This report covers a search among 14 films with (11-20) faces for an ionisation energy of 6.329 eV within 0.090 eV. Each candidate is calculated separately with LDA in SIESTA. All structures were first relaxed with PBEsol and then used as input.

Earlier calculations give the following values of band gap for the candidates.

| candidate | crystal structure | film | band gap (eV) |
|---|---|---|---|
| LiTaO3(11-20) | R3c | 7.7 Å | 2.95 |
| InAgSeS(11-20) | R3m | 3.8 Å | 2.67 |
| Sc2AlInN4(11-20) | R-3m | 7.9 Å | 0.71 |
| LiNbS3(11-20) | R-3 | 12.3 Å | 0.97 |
| Al4GaSb2As3(11-20) | R3m | 8.3 Å | 0.85 |
| Mg2TeS(11-20) | P3m1 | 4.3 Å | 2.48 |
| LiGaS2(11-20) | P3m1 | 11.4 Å | 1.52 |
| ScZnGaO4(11-20) | R3m | 4.9 Å | 2.58 |
| Zn2TeS(11-20) | R3m | 4.0 Å | 3.01 |
| AlGaPN(11-20) | R3m | 8.6 Å | 0.26 |
| BaSrZnAs2(11-20) | P3m1 | 6.6 Å | 0.97 |
| AlB3N4(11-20) | P3m1 | 5.4 Å | 2.40 |
| AlGaSbP(11-20) | P3m1 | 6.1 Å | 0.35 |
| Zn3BeSeS3(11-20) | R3m | 5.6 Å | 2.22 |

The choice of candidates follows a trend seen earlier for films with (11-20) faces. Where the band gap is larger, the ionisation energy is mostly higher as well. LiTaO3(11-20) is calculated first and gives 7.261 eV. The result is too high. Zn3BeSeS3(11-20), with a smaller band gap (2.22 eV), follows and gives 6.139 eV. By a linear estimate the target corresponds to a band gap of about 2.34 eV. The nearest remaining candidate, AlB3N4(11-20) (2.40 eV), gives 5.812 eV. Against the rule of thumb, the result for AlB3N4(11-20) increased the distance to the target. Band gap does not account for everything, so further candidates are calculated. Since the result is below target, InAgSeS(11-20) is chosen for its larger band gap of 2.67 eV. It gives 6.243 eV. The value agrees with 6.329 eV within tolerance, which identifies this crystal as the one being searched for.